Among 14 crystals that contain cadmium, one with an elastic constant C12 of 66.82 GPa, within 3.00 GPa, was sought. Candidates were calculated one after another with MACE-MPA-0 in MACE. Earlier calculations had already given the formation energy for every candidate. These values are shown in the table.

| candidate | structure | formation energy (eV/atom) |
|---|---|---|
| Li2Ga2CdSn | R3m | -0.1811 |
| Mg2ZnCdO4 | R-3m | -2.0314 |
| CdSnP2 | R3m | -0.0498 |
| MgZnCd2O4 | P-4m2 | -1.6306 |
| MgZn4CdO6 | R3 | -1.6890 |
| Zn4CdS5 | I-4m2 | -0.7735 |
| Be4CdTeS4 | R3m | -0.7011 |
| TiCdN2 | I-42d | -0.7015 |
| Cd4SiSnO8 | I-4 | -1.6389 |
| HfCdAs2O8 | I-4m2 | -1.9277 |
| Ca2CdHgS4 | P3m1 | -1.1282 |
| Hf4AlCdC2 | P-6m2 | -0.6768 |
| MgGa4CdO8 | R3m | -1.9997 |
| Cd3TeSeS | P3m1 | -0.5611 |

Among crystals that contain cadmium, a higher formation energy had mostly gone with a lower elastic constant C12 in earlier results. The search used this as a guide, within crystals that contain cadmium only.

1. The first calculation, for MgGa4CdO8, returned 122.31 GPa.
2. The result lay above the target. The next candidate, Zn4CdS5, had a higher formation energy (-0.7735 eV/atom) and gave 28.91 GPa.
3. The last two results, joined by a straight line, pointed to a formation energy of about -1.2712 eV/atom. Among the remaining crystals, Ca2CdHgS4 was closest at -1.1282 eV/atom, giving 35.35 GPa.
4. The result lay below the target. The next candidate, MgZn4CdO6, had a lower formation energy (-1.6890 eV/atom) and gave 96.07 GPa.
5. Linear estimate of the formation energy at the target: about -1.4189 eV/atom. Nearest remaining candidate: MgZnCd2O4 (-1.6306 eV/atom). Result: 56.13 GPa.
6. Too low. A lower formation energy was sought, and Cd4SiSnO8, at -1.6389 eV/atom, gave 66.18 GPa.

It matched 66.82 GPa within the tolerance, which identified it as the crystal looked for. The search took six runs.